## Locating a target band gap within crystals of space group C2/c

Target: band gap of 1.961 eV, tolerance 0.200 eV. Candidates: 12 crystals of space group C2/c. Method: r2SCAN. Program: VASP. Calculations are made one candidate at a time. Values of mean nearest-neighbour distance for all candidates are available from earlier calculations and are given in the table.

\begin{tabular}{lr}
\hline
candidate & mean nearest-neighbour distance (Å) \\
\hline
YSc2In2N5 & 2.2644 \\
MgZn2 & 2.7201 \\
FeH2SO5 & 1.3748 \\
MgTi2ZnO6 & 1.8554 \\
TaPO5 & 1.6410 \\
Ta3NbN4 & 2.2042 \\
Ag2Au & 2.9027 \\
RhRu2 & 2.6474 \\
NbPO5 & 1.6401 \\
K2Sb4S7 & 2.5650 \\
VPO5 & 1.6044 \\
Zn3Al2N4 & 1.8674 \\
\hline
\end{tabular}

In earlier results for crystals of space group C2/c, crystals with a larger mean nearest-neighbour distance mostly had a smaller band gap, and this is used to direct the search.

1. Run 1, Ag2Au: 0.000 eV.
2. To raise the result, YSc2In2N5 is chosen, whose mean nearest-neighbour distance is smaller (2.2644 Å). Its value is 1.936 eV.

This crystal is the one sought, and the search ends.